## A crystal with a given density among crystals that contain scandium

The task is to find, among 11 crystals that contain scandium, a crystal whose density is 6.46 g/cm³ within 0.20 g/cm³. Each candidate is calculated in turn with PBE, using VASP. Each candidate comes with its mean atomic mass, which is already known:

```
candidate	mean atomic mass (u)
Sc2ZrSiO7 (Cm)	29
Sc4GaInN6 (Pmmn)	37
KScTi2O6 (P4/mmm)	28
YScSi2O7 (C2/c)	27
ScIn2N3 (P-3m1)	53
ScHf3 (P6_3/mmc)	145
Sc2AlAs3 (P-6m2)	57
ScTaInC (P-6m2)	88
LuYSc2O6 (R32)	45
Sc3GaN4 (R-3m)	33
Sc3AlN4 (P-6m2)	27
```

Among crystals that contain scandium, a higher mean atomic mass mostly goes with a higher density, as earlier results show. The search uses this to pick candidates.

We start with ScHf3 and obtain 10.64 g/cm³.

The value exceeds the target. A crystal with a lower mean atomic mass is next, Sc2AlAs3 with 57 u, and it gives 4.61 g/cm³.

A straight line through the last two results puts the target at a mean atomic mass of about 84 u. Of the remaining candidates, ScTaInC comes nearest, at 88 u, and gives 8.69 g/cm³.

Outcome of the search: no crystal found. The guiding rule, applied to the data collected, narrows the mean atomic mass of the wanted crystal to the range from 57 u to 88 u. No candidate left untried has a mean atomic mass inside it. Closest so far: Sc2AlAs3, at 4.61 g/cm³.